We want a crystal with an ionisation energy of 8.22 eV, give or take 0.10 eV, from a set of 10 films with (110) faces. Each candidate gets its own r2SCAN calculation in the unnamed code.

Earlier calculations give the band gap for each candidate:

| candidate | crystal structure | film | band gap (eV) |
|---|---|---|---|
| Si2N2O(110) | Cmc2_1 | 9.4 Å | 4.230 |
| BAs(110) | zinc blende | 10.2 Å | 0.651 |
| BeSnAs2(110) | I-42d | 11.9 Å | 0.597 |
| Ba2Sn3O8(110) | C2/m | 17.1 Å | 2.551 |
| Li2SiO3(110) | Cmc2_1 | 4.6 Å | 4.715 |
| CdGeAs2(110) | I-42d | 12.6 Å | 0.856 |
| SiO2(110) | rutile | 14.8 Å | 4.780 |
| InHO2(110) | Pmn2_1 | 13.6 Å | 2.147 |
| Cs4TlCl5(110) | I4 | 7.6 Å | 4.484 |
| Cs2SiF6(110) | Fm-3m | 9.4 Å | 7.396 |

The choice is guided by earlier results for films with (110) faces. There, crystals with a larger band gap mostly had a higher ionisation energy.

For Ba2Sn3O8(110), the first candidate, the calculation gives 5.07 eV. The value falls short, so we pick Cs2SiF6(110), with a larger band gap of 7.396 eV. Its result is 8.21 eV. That fits the target of 8.22 eV. The crystal is found after two runs.